## Tuning the lattice parameter c of Al3BN4 (P3m1) by pressure

Which pressure gives Al3BN4 (P3m1) a lattice parameter c of 9.660 Å within 0.004 Å? Calculations with PBE in VASP answer this. Runs are restricted to 0, 2, 4 and 6 GPa, with no intermediate settings possible.

Starting from 0 GPa gives 9.714 Å. The value so far is too high. Since pressure usually shortens the lattice parameters, the next run uses 4 GPa, which gives 9.662 Å. The tolerance is met, and the search concludes.